Finding the pressure that gives Cu3SbS4 (I-42m) a target mean nearest-neighbour distance

The task was to determine at which pressure Cu3SbS4 (I-42m) has a mean nearest-neighbour distance of 2.2399 Å to within 0.0040 Å. I answered it with PBEsol runs in CP2K. In this setup, runs are possible only at 0, 4, 8 and 12 GPa.

The first run, at 0 GPa, gave 2.2999 Å. So far the result is too high. It is known that pressure usually brings the atoms closer together. On that basis I continued with 8 GPa, which gave 2.2375 Å. With 2.2375 Å at 8 GPa, the target of 2.2399 Å is met after two runs. I estimate by interpolation that exactly 2.2399 Å is reached at about 7.69 GPa.